**Single layers screened by ionisation energy**

Target: an ionisation energy of 8.3 eV ± 0.1 eV. Candidates: 14 single layers. Method: r2SCAN, VASP, one candidate per run.

Values of band gap from earlier calculations are given for all candidates in the table below.

| candidate | band gap (eV) |
|---|---|
| HfSn3Se2S6 | 0.83 |
| PbBi2Te4 | 1.32 |
| Mg2ZnCl6 | 5.59 |
| ThTe2I2 | 1.76 |
| Zr2HfTiS8 | 1.14 |
| Bi2Se3 | 1.20 |
| Zn3CdBr8 | 4.07 |
| Pt2SnTe2Se2S2 | 1.50 |
| CrBr3 | 2.14 |
| GeSnO4 | 3.55 |
| Zr3Te2Se3S | 0.32 |
| PbBrF | 3.49 |
| HfBr2 | 1.04 |
| VReSe4 | 1.05 |

Among single layers, earlier calculations indicate that a larger band gap usually goes with a higher ionisation energy, and the search is guided accordingly.

The search starts with HfBr2, which gives 4.4 eV. Below target. Next: Zn3CdBr8, larger band gap (4.07 eV). Result: 7.4 eV. Estimate (straight line through the last two results): band gap about 4.98 eV. Nearest remaining: Mg2ZnCl6 (5.59 eV). Result: 8.3 eV. This is the crystal that was sought, and the search ends.